### Finding the biaxial strain in the plane normal to [001] that sets the pressure of SiC (zinc blende)

This search finds the biaxial strain in the plane normal to [001] for which the pressure of SiC (zinc blende) equals 8.4 GPa within 0.7 GPa. Calculations: LDA, the unnamed code. We can only run the calculations at -3, -2.5, -2, -1.5, -1, -0.5, +0.5, +1, +1.5, +2.5 and +3 %.

We start at +1 %. The result is −2.9 GPa. So far the result is too low. We know that stretching a crystal lowers the pressure in it. This points to −0.5 %, which gives 1.5 GPa. A straight line through the last two runs reaches the target near −2.85 %. The closest available setting is −3 %, which gives 9.9 GPa. The linear estimate is about −2.55 %. We use −2.5 %, the nearest setting, and obtain 8.1 GPa. That is close enough to 8.4 GPa. The search stops after four runs.

Here are all the runs, in the order they were carried out.

| strain (%) | pressure (GPa) |
|---|---|
| 1 | −2.9 |
| −0.5 | 1.5 |
| −3 | 9.9 |
| −2.5 | 8.1 |